The question for WO3 (ReO3 type) is at which biaxial strain in the (110) plane its mean nearest-neighbour distance reaches 1.884 Å, within 0.002 Å. We are answering it with PBEsol calculations in SIESTA. Only -3, -2, -1 and 0 % are open to us as settings for the runs.

First up is the run at 0 %, which gives 1.906 Å. So far the result is too high. Since stretching a crystal usually moves its atoms apart, we moved to -1 % next, and that gave 1.895 Å. From the last two points, a straight line hits the target at roughly -2.0 %. The closest setting on offer is -2 %, with a result of 1.885 Å. We are now within the tolerance of the target, so no further runs are needed. In total the search took three runs.